Finding the biaxial strain in the (110) plane that gives Si (diamond) the wanted bulk modulus

The goal is a bulk modulus of 81 GPa for Si (diamond), within 1 GPa. We vary the biaxial strain in the (110) plane and calculate each setting with PBEsol in Quantum ESPRESSO. The workflow accepts only 0, +0.75, +1.5 and +2.25 % as settings, so the answer has to come from this list.

The first run, at 0 %, gives 94 GPa. We begin at the edge of the range and get a value that is too high. This leaves one direction open, so we continue with +0.75 % and obtain 89 GPa. From the last two runs, a linear estimate gives about +1.95 %. The nearest setting we can use is +2.25 %, and it gives 81 GPa. This meets the target of 81 GPa within the tolerance, which ends the search after three runs.